## Finding the biaxial strain in the (0001) plane at which BaPt5 (P6/mmm) reaches a set volume per atom

This search looks for the biaxial strain in the (0001) plane at which the volume per atom of BaPt5 (P6/mmm) equals 19.726 Å³ within 0.020 Å³. Each run is a MACE-MPA-0 calculation in MACE 0.3.16. In this workflow I am limited to the settings -1.5, -1, -0.5 and 0 %.

At 0 %, the first calculation yields 19.954 Å³. At this point the result was too high. It is known that stretching a crystal usually gives it more volume, so the next run used -0.5 % and gave 19.837 Å³.

Drawing a straight line through the last two points, I expect the target at about -0.97 %. The run at -1 %, the nearest setting, gives 19.720 Å³. That is within the tolerance, so the search stops here.